Progress on screening crystals that contain indium by elastic constant C11

Among 10 crystals that contain indium, we are looking for an elastic constant C11 of 65.0 GPa, within 8.0 GPa, calculating one candidate after another with MACE-MPA-0 in MACE. Earlier calculations already give the formation energy of each candidate, listed below.

```
candidate           formation energy (eV/atom)
GaIn6Sb7 (R3)                          -0.1240
La2InCu (P4/mmm)                       -0.3291
Al2GaInS6 (P-3m1)                      -0.6991
In3AsP2 (I-4m2)                        -0.2372
AlGa2In3Sb6 (P3m1)                     -0.1255
InAlN2 (P3m1)                          -0.6037
ZnInPt6 (P4/mmm)                       -0.3436
InAs (wurtzite)                        -0.2558
In3CoCu (P3m1)                          0.0136
ScInN2 (R-3m)                          -0.8182
```

Previous calculations on crystals that contain indium show a pattern: where the formation energy is higher, the elastic constant C11 is mostly lower. This steers our choice.

1. First up is InAlN2, with an elastic constant C11 of 232.5 GPa.
2. The value is too high, so we went for GaIn6Sb7, which has a higher formation energy of -0.1240 eV/atom. It gives 72.6 GPa.

This is the one we were looking for, found after two runs.